### Looking through crystals with the spinel structure for a given band gap

I am looking for a crystal among 10 crystals with the spinel structure whose band gap is 1.193 eV, within 0.100 eV. Each candidate is calculated in turn with HSEsol in the unnamed plane-wave code. The crystal structures had been relaxed with PBEsol before these calculations.

For all candidates the mean atomic mass is known in advance:

| candidate | mean atomic mass (u) |
|---|---|
| Cr2CdO4 | 40.1 |
| In2NiS4 | 59.5 |
| Co2NiS4 | 43.5 |
| MnCr2O4 | 31.8 |
| Cr2CuO4 | 33.1 |
| Cr2CdSe4 | 76.0 |
| Cr2CoO4 | 32.4 |
| In2CdS4 | 67.2 |
| Cr2CdS4 | 49.2 |
| Co2NiTe4 | 98.1 |

Among crystals with the spinel structure, the mean atomic mass and the band gap have mostly moved in opposite directions in earlier results: where the mean atomic mass is higher, the band gap is usually smaller. The search uses this as a guide.

The calculation for MnCr2O4, the first candidate, gives 3.612 eV. Above target. The next choice is In2CdS4, with a higher mean atomic mass of 67.2 u, giving 2.195 eV. The last two results, on a straight line, call for a mean atomic mass near 92.2 u. Co2NiTe4 comes closest with 98.1 u and gives 0.000 eV. A linear estimate from the last two results gives a mean atomic mass of about 81.3 u. The closest remaining candidate is Cr2CdSe4 (76.0 u). Its result is 1.237 eV. With this, the crystal that meets the target of 1.193 eV is found, and the search ends.